For Ge3C (P3m1), I searched for the biaxial strain in the (10-10) plane that sets its density to 5.76 g/cm³, within 0.01 g/cm³, using PET-OMAD-S in UPET 0.3.1. I could only run the calculations at -1.2, 0, +1.2 and +2.4 %, so the answer has to come from those settings.

I began with 0 %, which gives 5.67 g/cm³.

So far the value was too low. It is well established that stretching a crystal usually lowers its density, so the next setting to try was -1.2 %, and it gave 5.76 g/cm³.

Since this is within the tolerance, there was no need for another run.